# The hunt through crystals of three elements for a given minimum direct gap

Among 13 crystals of three elements, we look for one whose minimum direct gap is 2.7 eV, give or take 0.1 eV, using TASK in GPAW 26.7.0 to calculate one candidate after another. Before these calculations, the crystal structures were relaxed with PBEsol.

The mean atomic masses of all candidates are known from the start:

| candidate | mean atomic mass (u) |
|---|---|
| Hg2SeS (P3m1) | 128.05 |
| Al2BAs3 (Imm2) | 48.26 |
| Si4GeSn (I-4m2) | 50.61 |
| Al2SbAs (P-4m2) | 62.66 |
| Si4GeC5 (I-4m2) | 24.50 |
| SiGeO4 (Cmmm) | 27.45 |
| ZnCr2O4 (I4_1/amd) | 33.34 |
| Al2GaP3 (I-4m2) | 36.10 |
| ZnPbS2 (Cm) | 84.17 |
| Cd2HgS3 (I-4m2) | 86.93 |
| TiNiSi (half-Heusler) | 44.88 |
| GaCuS2 (I-42d) | 49.35 |
| Si4GeSn (Imm2) | 50.61 |

Earlier results for crystals of three elements show that those with a higher mean atomic mass mostly have a smaller minimum direct gap. This guides the choice of the next candidate.

We begin with Cd2HgS3. Its minimum direct gap comes out as 1.8 eV. Since the result is too low, the search turns to Al2SbAs, whose mean atomic mass is lower at 62.66 u. Its result is 1.7 eV. Against the rule of thumb, Al2SbAs takes us further from the target. The mean atomic mass is evidently not the only thing that counts, and the search continues. Since the result is too low, the search turns to Al2GaP3, whose mean atomic mass is lower at 36.10 u. Its result is 2.7 eV. That is close enough to the target to end the search, after three runs, with this crystal.